Locating a desired formation energy among crystals that contain tin

This search covered 14 crystals that contain tin and sought a formation energy of -2.1247 eV/atom, within 0.0900 eV/atom. Each candidate was calculated individually with r2SCAN+D3(BJ)-ATM using the unnamed code.

Prior calculations supplied the volume per atom for the candidates, which is tabulated as follows.

```
candidate   structure  volume per atom (Å³)
SrCdSn2P4         I-4                 27.46
SnO2             Pbcn                 11.80
ZnIn2SnO6       P-6m2                 12.60
Mg2SnO4        spinel                 11.17
LaAuSn         P6_3mc                 26.01
Mg3ZnSn2O8       R-3m                 11.24
MgSnO2         P4/nmm                 14.51
Zr2AuIrSn2        R3m                 21.80
MgZnSnO4         Imma                 11.31
BaCaHfSnO6        I-4                 13.45
NbSnS4           P2/m                 22.04
SnSeS            P3m1                 24.86
Sn3N4           I-43d                 14.71
ZnAg2SnS4       I-42m                 22.62
```

Candidates were chosen according to earlier findings for crystals that contain tin, in which a larger volume per atom mostly accompanied a higher formation energy.

First, -0.5298 eV/atom was obtained for ZnAg2SnS4.

The value lay above the target, and the search moved to a smaller volume per atom. The candidate ZnIn2SnO6, with a volume per atom of 12.60 Å³, gave -1.6417 eV/atom.

To lower the result, we selected Mg2SnO4, whose volume per atom of 11.17 Å³ was smaller, and obtained -2.5151 eV/atom.

From a straight line through the two latest results, the target was expected near a volume per atom of 11.81 Å³. We therefore calculated SnO2, with 11.80 Å³, and obtained -1.9008 eV/atom.

Since the value exceeded the target, the next candidate was chosen with a smaller volume per atom. The calculation for Mg3ZnSn2O8 (11.24 Å³) yielded -2.2982 eV/atom.

The result fell short of the target, so a candidate with a larger volume per atom was calculated next. For MgZnSnO4, with 11.31 Å³, the result was -2.0806 eV/atom.

The result met the target of -2.1247 eV/atom within the tolerance, and this crystal was taken as the one sought.